For CaH2 (fluorite) we are looking for the pressure that gives a minimum optical phonon frequency of 775.08 cm⁻¹, with a tolerance of 5.00 cm⁻¹. The calculations use vdW-DF-C09 in SIESTA. Keep in mind that runs are possible only at 0, 1.5, 3 and 4.5 GPa, and at no other setting.

At 3 GPa, our first calculation comes out at 756.65 cm⁻¹. That falls short of the target. Since one run can't show the direction, we also try 1.5 GPa, which gives 711.84 cm⁻¹.

Wrong direction. We turn around and try 4.5 GPa, which gives 777.22 cm⁻¹. That is within the tolerance, and the search stops after three runs.